The share of S replaced by Te is varied until the calculated maximum zone-centre vibration frequency of Mg2ZnHgS4 (I-42m) comes within 1.00 cm⁻¹ of 340.17 cm⁻¹. All runs use r2SCAN in the unnamed plane-wave code. The setting can take only the values 0, 25, 50, 75 and 100 %, and no others are available for calculation.

At 50 %, the first run yields 335.95 cm⁻¹. Since the value is too low and its dependence on the setting is not yet known, a further run is made at 100 %. It gives 260.69 cm⁻¹. The previous step took the value away from the target. On the other side, at 25 %, the result is 339.64 cm⁻¹. As this is within the tolerance of the target value, no further runs were made. The search required three runs.